### Adjusting pressure to reach a target band gap in Na2Pb2I3Cl3 (P-4m2)

Calculations with PBE0@PBE in GPAW are used to find at which pressure the band gap of Na2Pb2I3Cl3 (P-4m2) equals 2.896 eV, within 0.030 eV. All structures used here had previously been relaxed with PBE. Calculations are available only at 0, 0.5, 1 and 2 GPa.

The first run, at 0 GPa, gives 3.433 eV. At the first setting, which lies at the edge of the range, the value was too high. The search continues on the only side left, with 1 GPa, and the result is 3.185 eV. On a straight line through the last two runs, the target falls at roughly 2.17 GPa. The next run is therefore at 2 GPa, which gives 2.885 eV. The result is within the tolerance, and with that the search is complete after three runs.